The question here is which of 10 crystals of space group Immm has a formation energy of −2.9709 eV/atom, within 0.0900 eV/atom. The formation energy is calculated with PBEsol in Quantum ESPRESSO 7.5, for one candidate at a time. The mean nearest-neighbour distance of each candidate is already known from earlier calculations and is listed in the following table.

| candidate | mean nearest-neighbour distance (Å) |
|---|---|
| Ba3Al2Sn2 | 3.060 |
| Ti3SiO8 | 1.854 |
| Ta2NbC3 | 2.215 |
| Ca2CuO3 | 2.034 |
| CoW2B2 | 2.092 |
| Nb3CN2 | 2.174 |
| SrMg2O3 | 2.123 |
| TaNbRu2O8 | 1.995 |
| YGa2N3 | 2.124 |
| Co2Cu3 | 2.398 |

Earlier results for crystals of space group Immm show that those with a larger mean nearest-neighbour distance mostly have a higher formation energy as well, and this guides the choice among the candidates.

1. The search starts with CoW2B2, and the result is −0.5154 eV/atom.
2. Since the result exceeds the target, we turn to a smaller mean nearest-neighbour distance and take Ti3SiO8, with 1.854 Å, which gives −3.0131 eV/atom.

This is the crystal that was sought, and the search ends here.